At which share of Ni replaced by Co does the formation energy of Ni3RuSi8 (Pm-3m) come to -0.3983 eV/atom, within 0.0003 eV/atom? Calculations with PBE, performed in VASP 6.6.1, are used to answer this. Calculations are available only at the following settings: 0, 33.3, 66.7 and 100 %.

A first calculation at 33.3 % yields -0.3918 eV/atom.

The value is too high, and one run alone does not indicate the direction of change. A second run at 100 % gives -0.3989 eV/atom.

Since the target is bracketed by the runs at 33.3 % and 100 %, an intermediate setting of 66.7 % is chosen. The result is -0.3981 eV/atom.

This satisfies the tolerance, and the search is concluded.

By interpolation between the runs, a value of exactly -0.3983 eV/atom corresponds to about 75.0 %.